## Crystals of space group P-6m2: identification of a crystal with a target density

Which of 13 crystals of space group P-6m2 has a density of 3.304 g/cm³ within 0.200 g/cm³? Candidates are calculated one after the other with rVV10 in the unnamed code.

The mean atomic mass of each candidate is already known and is listed below.

```
candidate   mean atomic mass (u)
ZnSnTe2                    109.8
SiSnC2                      42.7
ScPbSbBr2                  106.7
TaCrTe2Se2                 107.7
OsBrN                       94.7
Al2InB3N6                   23.8
GaN                         41.9
SnSeS                       76.6
MgSnSe2                     75.2
FeBN2                       23.7
ScPbPCl2                    70.8
SnTeS                       92.8
Al2BrN                      37.0
```

In earlier results for crystals of space group P-6m2, mean atomic mass and density mostly increase together. Candidates are chosen accordingly.

1. For OsBrN, the first candidate, the calculated density is 10.240 g/cm³.
2. Since the value is above the target, FeBN2 is chosen next for its lower mean atomic mass of 23.7 u. It yields 3.498 g/cm³.

This crystal is the one sought, and the search ends.